This work finds, by PBEsol calculations with VASP, the pressure for which the effective electron mass of Na3LiZn2S4 (Imm2) equals 0.222 mₑ to within 0.004 mₑ. We considered exclusively the values 0, 5, 10 and 20 GPa.

Starting from 5 GPa, the result is 0.243 mₑ. This is too high, and one run does not indicate the direction, so a second run at 10 GPa follows. It gives 0.263 mₑ. Next comes 0 GPa, the setting closest to the linear estimate of about −0.2 GPa. It gives 0.225 mₑ. This value is within the tolerance, and the search stops here after three runs.